Which of 14 crystals that contain scandium has a band gap of 3.5 eV, within 0.2 eV? To answer this, we run PBE calculations in VASP 6.6.1, one candidate at a time. The following table shows the mean nearest-neighbour distance of the candidates, which earlier calculations provide.

\begin{tabular}{lr}
\hline
candidate & mean nearest-neighbour distance (Å) \\
\hline
YScIn2N4 (Pmm2) & 2.3193 \\
ScAl3Ga2B2N8 (Cm) & 1.7408 \\
ScCuSe2 (I-42d) & 2.4946 \\
La2ScAl3O9 (Cmmm) & 2.0161 \\
ScNiSb (half-Heusler) & 2.6502 \\
Sc3GaInN5 (R3m) & 2.2416 \\
LaScSb2O6 (R3m) & 2.0482 \\
ScTaO4 (P2/c) & 1.9694 \\
YSc2AlN4 (Cccm) & 2.2060 \\
Sc2Pd3Ru3C2 (P-4m2) & 2.2273 \\
YScTa2O8 (C2) & 1.9676 \\
ScBiSb2Te4Se2 (Pm) & 2.8629 \\
ScZr3Si4 (Imm2) & 2.5994 \\
Sc2NbPbO6 (R32) & 2.0221 \\
\hline
\end{tabular}

Earlier results for crystals that contain scandium show that those with a larger mean nearest-neighbour distance mostly have a smaller band gap. I use this to guide the choice.

1. Our first calculation treats ScTaO4 and gives a band gap of 4.0 eV.
2. With the result above the target, we turn to a larger mean nearest-neighbour distance. The candidate LaScSb2O6 has a mean nearest-neighbour distance of 2.0482 Å and gives 3.4 eV.

The result falls within the tolerance, so this is the crystal the search is after.